The aim of this search is the biaxial strain in the (10-10) plane that brings the strain normal to the plane of Zn2TeSe (P3m1) to 1.7 % within 0.2 %. All runs use PBE in VASP. Runs are possible only at -2, -1, +1 and +2 %, so the answer has to come from these settings.

I started at +1 %, which gives -0.7 %.

The value so far was too low. Since a crystal that is stretched in a plane usually gets thinner across it, I moved to -2 %, on the side this points to, and obtained 1.6 %. This is within the tolerance, so I stopped the search after two runs.